Identifying a crystal with the required volume per atom from among crystals of two elements

We require a crystal, from 11 crystals of two elements, whose volume per atom is 17.9 Å³ (tolerance 1.0 Å³). Each candidate is calculated in turn with VASP 6.6.1 at the PBE level. Each candidate's mean atomic mass is known in advance, as shown here.

| candidate | mean atomic mass (u) |
|---|---|
| Cs3Ge (I4/mmm) | 117.8 |
| Nd4S (Im-3m) | 121.8 |
| Mg2Zr3 (Pm-3m) | 64.5 |
| PbI3 (P6mm) | 147.0 |
| ScSi5 (P4/nmm) | 30.9 |
| YBe (P4/mmm) | 49.0 |
| Na2Y (Immm) | 45.0 |
| CsIn (Cmcm) | 123.9 |
| Mg2C (Pmmm) | 20.2 |
| Bi2Se3 (Cmmm) | 131.0 |
| Mo2Si5 (P6_3/mmc) | 47.5 |

Among crystals of two elements, a higher mean atomic mass has generally gone with a larger volume per atom in earlier results, and the search is steered accordingly.

1. The first candidate is Nd4S, with a volume per atom of 31.4 Å³.
2. Being too high, this points towards a lower mean atomic mass. The candidate Mg2Zr3, with a mean atomic mass of 64.5 u, gives 26.7 Å³.
3. The value exceeds the target. We therefore moved to ScSi5, whose mean atomic mass is lower at 30.9 u, and obtained 17.9 Å³.

This crystal meets the requirement, and no further candidates need checking.